Which of the 11 crystals that contain hydrogen has a band gap within 0.08 eV of 0.59 eV? I calculated the candidates in turn with PBEsol, using CP2K 2026.2. Before these calculations, the structures were relaxed with a different method, r2SCAN+D3(BJ). Each candidate's mean atomic mass, which was available beforehand, is given below.

```
candidate,mean atomic mass (u)
NiH12C12N2Cl4 (P-1),12.41
PH2SeC8F3 (P-1),17.67
Te2H3C4NO (P-1),30.57
PtH12C12N2Cl4 (P-1),16.81
PdH12C12N2Cl4 (P-1),13.95
H3Se2C4NO (P-1),21.73
PH2C8OF3 (P-1),13.47
TeH3C4 (P2_1/c),22.33
PTeH2C8F3 (P-1),20.91
H3C4O (P2_1/c),8.38
Au5HCl4 (I4/mmm),112.77
```

Among crystals that contain hydrogen, a higher mean atomic mass has generally gone together with a smaller band gap in earlier results. The selection here is guided accordingly.

The calculation for PdH12C12N2Cl4, the first candidate, gives 1.08 eV. That is too high, so the next candidate should have a higher mean atomic mass: Te2H3C4NO, at 30.57 u. It gave 0.00 eV. A linear estimate from the last two points places the target near a mean atomic mass of 21.49 u. The closest remaining candidate is H3Se2C4NO, at 21.73 u, which yielded 0.65 eV. This crystal is therefore the one that was sought.